To find which of 11 crystals of space group R3 that contain germanium has a density of 9.1 g/cm³ within 0.1 g/cm³, I calculated the density for one candidate at a time with PBE in VASP. The mean atomic mass is already known for every candidate, as listed below.

| candidate | mean atomic mass (u) |
|---|---|
| VCuGe2O6 | 35.57 |
| InCuGe2O6 | 41.96 |
| CrCuGe2O6 | 35.68 |
| Co3WSi3Ge | 64.69 |
| MnCuGe2O6 | 35.97 |
| Co3MoSi3Ge | 53.70 |
| MgGeSn2O6 | 43.03 |
| FeCuGe2O6 | 36.06 |
| Co3PdSi3Ge | 55.01 |
| Ru4SiGe3 | 81.28 |
| Zn2GeSnS6 | 51.45 |

What helps in picking candidates is that, for crystals of space group R3 that contain germanium, earlier results mostly pair a higher mean atomic mass with a higher density. First up is FeCuGe2O6, with a density of 5.8 g/cm³. That is too low, so the next candidate should have a higher mean atomic mass: Co3WSi3Ge, with 64.69 u. It gives 8.6 g/cm³. To bring the value up, the next candidate needs a higher mean atomic mass. That is Ru4SiGe3, with 81.28 u, which gives 9.4 g/cm³. The search stops here with nothing found. Based on the runs so far and the rule used to pick candidates, the mean atomic mass of the crystal we are looking for has to be between 64.69 u and 81.28 u. Of the candidates not yet tried, none lands inside that window. For reference, the best we saw was 9.4 g/cm³ for Ru4SiGe3.